**Lattice parameter a of Hf3N4 (I-43d) as a function of share of Hf replaced by Zr**

I wanted to know at which share of Hf replaced by Zr the lattice parameter a of Hf3N4 (I-43d) reaches 7.5510 Å, within 0.0030 Å. I answered this with calculations using PBEsol in VASP 6.6.1. The answer has to come from runs at 0, 16.7, 66.7 and 83.3 %, as I cannot run at any other setting.

I started at 16.7 %, which gives 7.5166 Å. Since the result is too low and one run cannot show the direction, I ran a second calculation at 66.7 %. The result is 7.5523 Å. I accepted this value, since it lies within the tolerance, and made no further runs.